Finding the biaxial strain in the (100) plane at which SiO2 (P2_12_12_1) reaches a target band gap

For SiO2 (P2_12_12_1), the aim is to find the biaxial strain in the (100) plane at which the band gap comes to 5.53 eV, within 0.01 eV, using PBE calculations in Quantum ESPRESSO 7.5. Only the settings -1.5, -0.75, 0, +0.75 and +1.5 % were available for the runs.

At -0.75 %, the first run yields 5.57 eV. This is too high, and a single run does not show which way to go, so a second run is made at +0.75 %. It gives 5.50 eV.

According to a linear estimate from the last two runs, the target lies near +0.11 %. The closest available setting, 0 %, gives 5.53 eV. Reaching 5.53 eV at 0 %, the run meets the target of 5.53 eV. The search took three runs.

For reference, every run discussed in this section is collected in the following table in chronological order.

| strain (%) | band gap (eV) |
|---|---|
| -0.75 | 5.57 |
| 0.75 | 5.50 |
| 0 | 5.53 |